We look for the strain along [0001] under uniaxial stress that gives InN (wurtzite) a density of 6.60 g/cm³, within 0.01 g/cm³. Each run is a SevenNet-0 calculation in SevenNet 0.13.0. Runs were possible at a fixed set of settings only. These were 0, +0.8, +1.6 and +2.4 %.

The first run is at 0 %. It gives 6.65 g/cm³. It is known that stretching a crystal usually lowers its density. With the value too high, the search turns to +0.8 %. The result there is 6.63 g/cm³. This is closer, but not there yet. We push on to +1.6 % and get 6.60 g/cm³. That is within the tolerance, and the search ends.